To find which of 8 crystals that contain fluorine reaches a density of states near the Fermi level of 0.80 states/eV per atom, to within 0.02 states/eV per atom, the candidates go through r2SCAN+rVV10 calculations in VASP 6.6.1 one at a time. Before these calculations, the crystal structures were relaxed with rev-vdW-DF2. The following table lists the known mean atomic mass of each candidate.

```
candidate        mean atomic mass (u)
CdHgH2F2 (Cmmm)                 58.84
NbPF (P-6m2)                    47.63
Ga2SbF (P-6m2)                  70.05
Al2SbF (P-6m2)                  48.68
CdCuH2F2 (Cmmm)                 35.99
In2SbF (P-6m2)                  92.60
WBiF (P-6m2)                   137.27
Co2NF (R3m)                     37.72
```

Among crystals that contain fluorine, a higher mean atomic mass has mostly gone with a higher density of states near the Fermi level in earlier results, and the search uses this to pick candidates.

The search starts with WBiF, whose density of states near the Fermi level turns out to be 0.85 states/eV per atom. That is too high, so the next candidate should have a lower mean atomic mass: Ga2SbF, at 70.05 u. It gives 0.19 states/eV per atom. The result lies below the target. We move to a crystal with a higher mean atomic mass, In2SbF (92.60 u), and get 0.42 states/eV per atom. With a target of 0.80 states/eV per atom, the search comes up empty. Judging by the results and the rule that shaped the search, a suitable crystal would need a mean atomic mass between 92.60 u and 137.27 u. Among the candidates not yet tried, none lies in that band. The nearest result remains that of WBiF, at 0.85 states/eV per atom.